### Search among crystals of three elements for a wanted band gap

Calculations with LDA in the unnamed code were run one candidate at a time to find which of 9 crystals of three elements had a band gap of 6.57 eV, within 0.30 eV.

The mean atomic mass of each candidate was already known and is listed below.

```
candidate         structure  mean atomic mass (u)
ZrSnTe               P4/nmm                 112.5
AlOOH                Pmn2_1                  15.0
ErVO4              I4_1/amd                  47.0
SrAgO3     cubic perovskite                  48.7
LaNi2Ge2             I4/mmm                  80.3
GeSb2Te4              I-4m2                 118.1
Na2MoO4                Fddd                  29.4
Ca2AsI                 R-3m                  70.5
BaLiF3     cubic perovskite                  40.3
```

Previous results for crystals of three elements pointed to a smaller band gap in those with a higher mean atomic mass, and this served as the guide for the search.

We started with GeSb2Te4, which gave 0.00 eV. With the result too low, we chose Na2MoO4, whose mean atomic mass of 29.4 u was lower. Its calculation gave 4.09 eV. The result was below the target, and we moved to a lower mean atomic mass with AlOOH (15.0 u), which gave 6.44 eV. This was the crystal we had been looking for, and the search ended there.